Screening crystals of space group Pm by minimum direct gap

Which of 16 crystals of space group Pm has a minimum direct gap of 0.250 eV, within 0.060 eV? We calculate the minimum direct gap candidate by candidate with r2SCAN+D3(BJ) in VASP 6.6.1. The crystal structures stem from an earlier relaxation with PBE+D3(BJ).

The mean atomic mass is already known for every candidate. The table lists it:

```
candidate      mean atomic mass (u)
ZnSnO2                        54.02
SbAsF6                        38.83
MgCdSn2O4                     54.77
AlGaIn2Te2Se2                 92.44
Sb4S4I3Br                     89.66
SiSnSe2S2                     61.48
Sb2As2Te3Se3                 101.31
Sb2TeSeS                      96.43
Bi2Sb2Te3Se3                 128.12
GeSnSe3S                      76.72
Sb4Te5S                      115.71
BiSb3Te4Se2                  124.26
Sn4Se5S3                      80.49
Sn2Se3S                       84.40
Bi4Se5S                      126.28
Bi3SbTe3Se3                  136.84
```

Among crystals of space group Pm, a higher mean atomic mass has mostly gone together with a smaller minimum direct gap in earlier results, and the search makes use of this.

For GeSnSe3S, the first candidate, we obtain a minimum direct gap of 0.403 eV. Since the result is too high, we go to a higher mean atomic mass: Sn4Se5S3, at 80.49 u, gives 1.083 eV. The rule of thumb fails for Sn4Se5S3, so more than the mean atomic mass matters here. We go on with the search. Since the result is too high, we go to a higher mean atomic mass: Sb2As2Te3Se3, at 101.31 u, gives 0.445 eV. A straight line through the two latest results points to a mean atomic mass near 107.67 u. Of the candidates left, Sb4Te5S (115.71 u) fits best. It gives 0.319 eV. From a linear estimate through the last two points, the target lies at a mean atomic mass of about 123.60 u. BiSb3Te4Se2, at 124.26 u, comes closest and returns 0.307 eV. This crystal matches the target of 0.250 eV, and the search stops after five runs.